This search looks among 10 crystals that contain lead for a minimum direct gap of 3.28 eV within 0.09 eV. Each candidate is calculated in turn with PBEsol in Quantum ESPRESSO. Listed here is formation energy for the candidates, as found in earlier calculations.

| candidate | structure | formation energy (eV/atom) |
|---|---|---|
| CaZr2PbO6 | P4mm | −2.9137 |
| BaSnPbO4 | Cmc2_1 | −1.8571 |
| Cs2GePbCl6 | Fm-3m | −1.4827 |
| BaZr3Pb2O9 | Amm2 | −2.8288 |
| NbInPb2O6 | Amm2 | −1.8174 |
| Sn3PbO8 | Cmmm | −1.5322 |
| Si2SnPbO8 | Imm2 | −1.8974 |
| CaTi2PbO6 | R3m | −2.8015 |
| Cd5PbSe4S2 | Cm | −0.5125 |
| GaPbBO4 | Pnma | −1.9699 |

For crystals that contain lead, earlier results indicate that minimum direct gap mostly falls where formation energy is higher. The search uses this to pick candidates.

Starting with NbInPb2O6, the calculation gives 2.84 eV. Since the result is too low, GaPbBO4 is chosen next for its lower formation energy of −1.9699 eV/atom, and it gives 3.26 eV. With this result the crystal that was looked for has been found.